At which strain along [100] under uniaxial stress does Ti3NbSi3Ge (Pm) have a volume per atom of 14.933 Å³? A deviation of up to 0.010 Å³ is accepted. The search uses PET-OMAD-S calculations run in UPET. No runs can be made at settings other than -1, 0, +1 and +2 %.

The first setting is 0 %. It yields 14.858 Å³.

Status: the value is too low. Known relation: stretching a crystal usually gives it more volume. Next setting: +1 %. Result: 14.933 Å³. This matches the target of 14.933 Å³ closely enough. The search ends.